To locate the biaxial strain in the (001) plane at which MgSn5O6 (P4mm) attains an effective hole mass of 1.54 mₑ within 0.01 mₑ, we performed PBE+D3(BJ) calculations in VASP 6.6.1 at several settings. Runs are available at -0.8, 0, +0.8 and +1.6 % and at no other setting.

Starting at 0 %, we obtain 1.40 mₑ. Because the value is too low and the direction of the change is not yet known, a second calculation is carried out at +0.8 %, giving 1.48 mₑ. A straight line through the last two runs reaches the target at about +1.40 %. The nearest available setting is +1.6 %, and there the calculation gives 1.54 mₑ. With this value inside the tolerance, the search is complete after three runs.